# Finding a crystal with a wanted ionisation energy among films with (11-20) faces

Using PBEsol+D3(BJ) in SIESTA, I calculated the ionisation energy for one candidate at a time, to find which of 13 films with (11-20) faces reaches 5.01 eV within 0.04 eV. The crystal structures had been relaxed beforehand with PBE. As a starting point, here are the band gaps of the candidates from earlier calculations.

```json
[
  {"candidate": "MgZn3O4(11-20)", "crystal structure": "P3m1", "film": "6.6 Å", "band gap (eV)": 1.92},
  {"candidate": "In5As2P3(11-20)", "crystal structure": "R3m", "film": "8.6 Å", "band gap (eV)": 1.14},
  {"candidate": "AlInCdO4(11-20)", "crystal structure": "R3m", "film": "5.0 Å", "band gap (eV)": 0.83},
  {"candidate": "Al3Ga2Sb4As(11-20)", "crystal structure": "R3m", "film": "8.7 Å", "band gap (eV)": 0.79},
  {"candidate": "AlInAs2(11-20)", "crystal structure": "R3m", "film": "6.3 Å", "band gap (eV)": 0.48},
  {"candidate": "LiAlO2(11-20)", "crystal structure": "R-3m", "film": "5.7 Å", "band gap (eV)": 3.53},
  {"candidate": "B2SbAs(11-20)", "crystal structure": "P3m1", "film": "3.6 Å", "band gap (eV)": 1.00},
  {"candidate": "CdHgTeSe(11-20)", "crystal structure": "P3m1", "film": "11.4 Å", "band gap (eV)": 0.98},
  {"candidate": "AlInHgO4(11-20)", "crystal structure": "R3m", "film": "6.7 Å", "band gap (eV)": 1.04},
  {"candidate": "GaInAsP(11-20)", "crystal structure": "R3m", "film": "8.3 Å", "band gap (eV)": 1.27},
  {"candidate": "MgZn2CdO4(11-20)", "crystal structure": "P3m1", "film": "8.4 Å", "band gap (eV)": 1.35},
  {"candidate": "MgZn3Se2S2(11-20)", "crystal structure": "P3m1", "film": "4.0 Å", "band gap (eV)": 3.23},
  {"candidate": "GaInP2(11-20)", "crystal structure": "R3m", "film": "4.1 Å", "band gap (eV)": 1.92}
]
```

For films with (11-20) faces, earlier results indicate that the ionisation energy is mostly higher where the band gap is larger. The choice of candidates followed this.

The search began with MgZn3Se2S2(11-20), which gave 6.29 eV. That is too high, so I took a crystal with a smaller band gap next: Al3Ga2Sb4As(11-20), with a band gap of 0.79 eV. It gave 4.73 eV. Joining the last two results by a straight line suggests a band gap of about 1.23 eV. I took GaInAsP(11-20) (1.27 eV), the nearest of those left, and obtained 5.06 eV. A linear estimate from the last two results gives a band gap of about 1.20 eV. The closest remaining candidate is In5As2P3(11-20), with 1.14 eV, which gave 5.03 eV. This crystal is therefore the one sought, found after four runs.